Task: find the pressure at which the Fermi velocity of VZn3 (Cu3Au type) reaches 4.080 ×10⁵ m/s, within 0.010 ×10⁵ m/s. Calculations use r2SCAN in VASP. Relaxation of the structures had been done separately with PBEsol. Calculations are restricted to the settings 0, 2, 4 and 8 GPa.

Starting at 0 GPa, the result is 3.887 ×10⁵ m/s. Setting 2 GPa was chosen next. The first run, at the end of the available range, had given a value below the target, which leaves only settings on one side. The run with 2 GPa gives 3.940 ×10⁵ m/s. Fitting a straight line to the last two results puts the target near 7.3 GPa. A run at 8 GPa, the nearest available setting, yields 4.086 ×10⁵ m/s. That meets the target of 4.080 ×10⁵ m/s within the set tolerance, so no further runs are needed.